Searching films that contain chlorine for a set electron affinity

Which of 13 films that contain chlorine had an electron affinity of 3.12 eV, within 0.20 eV? We calculated one candidate after another with LDA in VASP 6.6.1. Each candidate's band gap, taken from earlier calculations, is given in the table.

```
candidate,crystal structure,film,band gap (eV)
CsTl2Cl3(110),–,"8 Å, Tl at the surface",2.16
Zn3Hg3Cl2F10(100),–,"10 Å, Cl at the surface",0.44
Li3ICl2(100),I4/mmm,3.9 Å,3.30
Cs2TiIBrCl4(100),I4mm,3.7 Å,1.57
InCl(001),–,"9 Å, In at the surface",1.54
TiBrCl(101),P4/nmm,10.8 Å,0.26
PbClF(100),P4/nmm,6.0 Å,3.07
YClO(101),P4/nmm,6.6 Å,4.30
Li2LuCl5(100),I4/m,12.1 Å,3.22
CsAg2Cl3(110),–,"8 Å, Ag at the surface",0.46
Li5Br2Cl3(11-20),R-3m,7.2 Å,4.60
CsCl(110),CsCl type,11.2 Å,4.54
Ba2PCl(11-20),R-3m,9.1 Å,1.01
```

For films that contain chlorine, a larger band gap had mostly come with a smaller electron affinity in earlier results, so the search followed that trend.

For the first candidate, Li3ICl2(100), the electron affinity came out as 2.18 eV.

Since the result was too low, we chose CsTl2Cl3(110), with a smaller band gap of 2.16 eV. It gave 4.15 eV.

A linear estimate from the last two results gave a band gap of about 2.76 eV. The closest remaining candidate was PbClF(100) (3.07 eV), which gave 3.22 eV.

This was the crystal being looked for, and the search ended there.